Selection of a crystal with a given minimum direct gap from single layers

The task is to find, among 10 single layers, one whose minimum direct gap equals 2.73 eV within 0.05 eV. Each candidate is calculated in turn with the unnamed code at the PBEsol level. For each candidate, the mean nearest-neighbour distance from earlier calculations is given in the table below.

```
candidate      mean nearest-neighbour distance (Å)
InBiTe3                                      2.986
Li3AlGa2S6                                   2.323
Bi2Se3                                       2.771
InBiS3                                       2.656
GeSb2Te4                                     2.947
Sc2TeSeS                                     2.628
Sc2Sb4Te9                                    2.927
GeSnSb4Te4Se4                                2.842
InBiSe3                                      2.781
In3SbTe6                                     2.865
```

In earlier results for single layers, the mean nearest-neighbour distance and the minimum direct gap mostly change in opposite directions: a larger mean nearest-neighbour distance is accompanied by a smaller minimum direct gap. The choice of candidates follows this trend.

The first candidate is InBiSe3, and its minimum direct gap comes out as 1.49 eV.

Too low a value calls for a smaller mean nearest-neighbour distance, and Li3AlGa2S6, with 2.323 Å, is calculated next, yielding 2.73 eV.

This crystal is accordingly taken as the one that was looked for, and no further crystals are examined.